The aim is to find the biaxial strain in the (100) plane at which ZrHf3Se3S5 (Cm) has a mean nearest-neighbour distance of 2.5679 Å, to within 0.0007 Å. Calculations use PET-OMat-S+D3(BJ) in UPET 0.3.1. The setting can take the values -1, -0.5, 0, +0.5 and +1 %, and runs at intermediate settings are not possible.

At 0 %, the first result is 2.5718 Å. So far the result is too high. It is known that stretching a crystal usually moves its atoms apart. This points to −1 % as the next setting, which yields 2.5643 Å.

A linear estimate from the last two runs puts the target near −0.52 %. We run at −0.5 %, the closest available setting, and obtain 2.5679 Å. With this, the target is met and the search is complete.